# Searching among crystals of space group I-42d for a chosen band gap

Among 10 crystals of space group I-42d, we look for one whose band gap is 1.15 eV, to within 0.06 eV. Each candidate is calculated separately with r2SCAN+D3(BJ), using the unnamed plane-wave code. Before starting, it helps to recall the mean nearest-neighbour distance of the candidates, known from earlier calculations:

\begin{tabular}{lr}
\hline
candidate & mean nearest-neighbour distance (Å) \\
\hline
CuBS2 & 2.018 \\
AgInTe2 & 2.784 \\
Hf2AlPt2Sb & 2.657 \\
BeSnP2 & 2.264 \\
Hf2GeN4 & 1.913 \\
GaCuSe2 & 2.400 \\
Sc2GeTe & 2.671 \\
Tl2GeTe & 2.747 \\
AlCuTe2 & 2.581 \\
CuPN2 & 1.753 \\
\hline
\end{tabular}

The choice is guided by what earlier results show for crystals of space group I-42d. Within this group, a larger mean nearest-neighbour distance mostly comes with a smaller band gap. For GaCuSe2, the first crystal we calculate, the band gap is 0.64 eV. The result is below the target. We therefore choose a candidate with a smaller mean nearest-neighbour distance, namely CuBS2 at 2.018 Å, and obtain 1.93 eV. A linear estimate gives a mean nearest-neighbour distance of about 2.249 Å. Among the remaining candidates, BeSnP2 comes closest at 2.264 Å. It gives 1.18 eV. With this, the target of 1.15 eV is met, and the search among the crystals ends.